At which biaxial strain in the (0001) plane does AlIn2N3 (P3m1) reach a density of 5.836 g/cm³, within 0.020 g/cm³? MACE-MPA-0+D3(BJ) calculations in MACE 0.3.16 answer this. Runs can be made at -2, -1, 0, +1 and +2 % only.

Start at 0 %, which gives 5.944 g/cm³. Because stretching a crystal usually lowers its density, a value that is too high calls for +2 %. Result: 5.786 g/cm³. The last two runs, joined by a straight line, point to about +1.4 %. At +1 %, the closest available, the result is 5.864 g/cm³. The search ends without a match. The results for +1 % and +2 % enclose 5.836 g/cm³, yet both miss the tolerance, +1 % being closer with 5.864 g/cm³. A straight line gives about +1.4 %.